The question was which of 9 crystals with the Heusler structure had a maximum zone-centre phonon frequency without LO shift of 105.84 cm⁻¹, within 8.00 cm⁻¹. It was answered by PET-OMAD-S calculations in UPET 0.3.1, one candidate after another. The mean nearest-neighbour distance of each candidate was known from earlier calculations and is listed below.

```
candidate  mean nearest-neighbour distance (Å)
LiCdAg2                                  2.800
HfGaPd2                                  2.745
AlCu2Ru                                  2.530
LiIn2Ru                                  2.784
LuInPd2                                  2.867
LuPd2Pb                                  2.910
LiAl2Ru                                  2.586
Al2NiMo                                  2.586
HfZnAu2                                  2.811
```

For crystals with the Heusler structure, earlier results indicated that the maximum zone-centre phonon frequency without LO shift is mostly lower where the mean nearest-neighbour distance is larger. This was used to pick candidates. First, LiCdAg2 was calculated, giving 311.91 cm⁻¹. Since the value was too high, LuPd2Pb was calculated next, as its mean nearest-neighbour distance of 2.910 Å was larger. The result was 110.59 cm⁻¹. The value was within the tolerance, so this crystal was taken as the result of the search.